Screening crystals of space group P3m1 for a target minimum direct gap

Among 11 crystals of space group P3m1, the one with a minimum direct gap of 0.822 eV, within 0.030 eV, was sought by calculating one candidate after another with r2SCAN in GPAW. The geometries were taken from an earlier relaxation with r2SCAN+D3(BJ). Known values of the mean atomic mass for all candidates are collected in the following table.

\begin{tabular}{lr}
\hline
candidate & mean atomic mass (u) \\
\hline
GeSnSe3S & 76.72 \\
Ga3In5Te8 & 112.75 \\
Al2TeSe & 65.13 \\
Al2Ga6TeSe7 & 72.04 \\
SiSnS4 & 45.84 \\
TiSnS4 & 49.14 \\
SnPbS4 & 75.69 \\
W2SeS3 & 90.47 \\
Sn4TeSe4S3 & 84.54 \\
ZrSnSeS3 & 64.18 \\
Ga3In5Se8 & 88.44 \\
\hline
\end{tabular}

The choice of candidates was guided by a trend seen earlier for crystals of space group P3m1: where the mean atomic mass is higher, the minimum direct gap is mostly smaller.

1. The first calculation, for Al2Ga6TeSe7, gives a minimum direct gap of 1.086 eV.
2. To bring the value down, the search moves to a higher mean atomic mass and takes Sn4TeSe4S3 (84.54 u), which gives 1.036 eV.
3. Since the result lies above the target, the next candidate has a higher mean atomic mass. It is Ga3In5Se8, at 88.44 u, and it gives 0.796 eV.

This crystal meets the target within the tolerance and ends the search.